This search finds the strain along [100] under uniaxial stress for which SrHfAl2O6 (Imm2) reaches a band gap of 4.032 eV, with a tolerance of 0.004 eV. Runs use PBEsol in VASP 6.6.1. All structures had been relaxed with PBE before these calculations. The answer must come from runs at -4.5, -3, -1.5 and 0 %, since these are the only settings that can be computed.

At -1.5 %, the result is 3.991 eV. The first value was too low. A run at -4.5 %, made to find the direction, gives 4.034 eV. With this result inside the tolerance, the search ends. It took two runs.